### Band gap across crystals that contain oxygen: search for a target value

Among 13 crystals that contain oxygen, we look for a band gap of 7.973 eV, to within 0.200 eV, running G0W0@r2SCAN in VASP for one candidate after another. Prior to these calculations, HSE06 was used to relax the structures.

Listed below: the known mean atomic mass of all candidates.

| candidate | structure | mean atomic mass (u) |
|---|---|---|
| CaTiO3 | I4/mcm | 27 |
| HfTiO4 | I-4m2 | 48 |
| Na2BH4ClO4 | P4/nmm | 13 |
| LaAlAu2O4 | C2/m | 78 |
| SrO2 | Cmcm | 40 |
| Ta2O5 | C2/c | 63 |
| ZrAl2PbO6 | R32 | 45 |
| YSc2Cu3O6 | C2/m | 39 |
| Ba3ZnP2O | P4/mmm | 79 |
| MgSiO3 | Cmcm | 20 |
| Sc3In3WO12 | R3 | 45 |
| TaNb3Ga4O16 | C2 | 41 |
| SrSnO3 | Pnma | 51 |

Guiding the choice is a trend from earlier results for crystals that contain oxygen: those with a higher mean atomic mass mostly have a smaller band gap. For HfTiO4, the first candidate, the band gap is 4.010 eV. That is too low, so a crystal with a lower mean atomic mass is next: Na2BH4ClO4, whose mean atomic mass is 13 u. It gives 8.085 eV. The search ends here, after two runs: this crystal meets the target, 7.973 eV.